# Reaching a set maximum zone-centre phonon frequency without LO shift in ReO3 (ReO3 type) by adjusting the pressure

At which pressure does the maximum zone-centre phonon frequency without LO shift of ReO3 (ReO3 type) come to 691 cm⁻¹, within 8 cm⁻¹? Calculations with MACE-MPA-0 in MACE 0.3.16 answer this. No values are stored for settings other than 0, 5, 10 and 20 GPa.

The search opens with a run at 10 GPa, which gives 788 cm⁻¹. At this point the value is too high. To find out which way to go, a run at 5 GPa is added, and it gives 745 cm⁻¹.

The last two runs, joined by a straight line, point to about -1.3 GPa. The nearest setting available is 0 GPa, and it gives 697 cm⁻¹. Since this lies within the tolerance of the target, no further runs are needed.